The aim is to find, among 10 crystals of three elements, a crystal whose minimum direct gap is 2.1 eV to within 0.1 eV. Candidates were calculated one after another using PBEsol in GPAW 26.7.0. The table below gives, for each candidate, the formation energy obtained in earlier calculations.

```
candidate         structure  formation energy (eV/atom)
BeHgS2                 P3m1                     -0.5215
LaScO3     cubic perovskite                     -3.4149
Sc2InN3               P-3m1                     -1.3027
MgZn2S3                Imm2                     -1.0170
ZrTiO4               Pmc2_1                     -3.1796
Zn4TeSe3               Pmm2                     -0.5878
KInTe2               I4/mcm                     -0.6770
CsAgH2                 R-3m                      0.2749
LiSbS2                P-3m1                     -0.6730
TaAlO4                 Pbcn                     -2.9646
```

For crystals of three elements, earlier results indicate that the minimum direct gap is mostly smaller where the formation energy is higher. The choice of candidates follows this tendency.

The first candidate is LiSbS2, whose minimum direct gap comes out as 1.1 eV. The value lies below the target. Sc2InN3, whose formation energy is lower at -1.3027 eV/atom, is therefore calculated next and gives 2.1 eV. This is the crystal that was looked for, and the search concludes after two runs.